**Searching crystals that contain indium for a target band gap**

Among 8 crystals that contain indium, we look for one with a band gap of 0.40 eV within 0.06 eV. AM05 calculations in Quantum ESPRESSO handle one candidate after the other. All structures use geometries that PBE relaxed beforehand.

We already know the mean atomic mass of every candidate, as the following table shows.

```
candidate,mean atomic mass (u)
Al3InN4 (P3m1),31.5
In5PdSn2 (Pmm2),114.7
Sc2AlInN4 (C2/m),36.0
AlIn3As2P2 (Fmm2),72.9
Al3In (P6_3/mmc),48.9
Al4In4Bi3As5 (Imm2),98.0
GaInSbAs (I2_12_12_1),95.3
Al2InBN4 (Pm),29.5
```

Among crystals that contain indium, a higher mean atomic mass mostly goes with a smaller band gap, according to earlier results. The search uses this to pick candidates. Al3InN4 comes first and gives a band gap of 1.35 eV. The result exceeds the target. We pick AlIn3As2P2, with a higher mean atomic mass of 72.9 u, and obtain 0.39 eV. This crystal reaches the target of 0.40 eV within the tolerance, and the search stops.